On the dependence of the volume per atom of Cu2As2O7 (C2/m) on strain along [001] under uniaxial stress

The aim is to find, by calculation with PBEsol in VASP, the strain along [001] under uniaxial stress for which the volume per atom of Cu2As2O7 (C2/m) equals 12.533 Å³ within 0.008 Å³. Calculations are available at -1.6, -0.8, 0, +0.8 and +1.6 % and at no other settings.

We begin at -0.8 %, where the calculation yields 12.411 Å³. The value so far is too low. Since stretching a crystal usually gives it more volume, the next setting is +0.8 %, which gives 12.491 Å³. A linear estimate from the last two results puts the target near +1.64 %. The closest setting that can be used is +1.6 %, where the result is 12.538 Å³. That is close enough to the target of 12.533 Å³, so no further run is needed.